The aim here is to find the share of Y replaced by Mg at which the longitudinal speed of sound of YB2 (P6/mmm) comes to 10.88 km/s, within 0.10 km/s. Each step is a PBEsol calculation run in VASP. Calculations are available only at 0, 33.3, 66.7 and 100 %, so the answer has to be one of these settings.

At 66.7 %, the starting point, the result is 9.61 km/s. Too low so far. Since one run alone does not show which way to go, a second one follows at 100 %, yielding 10.83 km/s. We have thus reached 10.88 km/s within the tolerance, and the search finishes here.